### Adjustment of the ionisation energy of InSb (wurtzite) by variation of the thickness of a film with (10-10) faces

It is to be determined at which thickness of a film with (10-10) faces an ionisation energy of 4.846 eV ± 0.020 eV is obtained for InSb (wurtzite). PBEsol calculations are run in VASP 6.6.1 for this. Runs may be carried out at 4, 8, 12 and 15.9 Å, and at no other settings.

At 15.9 Å, a value of 4.515 eV is found in the first run.

Too low a value was returned by the first run, made at an extreme setting. This left settings on a single side, of which 8 Å was taken next. It gave 4.599 eV.

Since the last step was in the right direction but too small, 4 Å is calculated next, yielding 4.853 eV.

This result is accepted, as it falls within the tolerance of the target. The search required three runs.